Pressure as a route to a target volume per atom in CsPbI3 (cubic perovskite)

For CsPbI3 (cubic perovskite), the aim is a volume per atom of 67.19 Å³, within 2.00 Å³, and the pressure needed for it is sought through calculations with PBE in the unnamed plane-wave code. Runs could be performed at -2, 0, 1.8, 4.2, 18, 30, 45 and 60 GPa and at no other settings.

To begin with, a run at 0 GPa gives 52.20 Å³.

The value so far was too low. Since pressure lowers the volume per atom, the next run moved to -2 GPa, which gave 66.16 Å³. The result falls within the tolerance, which concluded the search.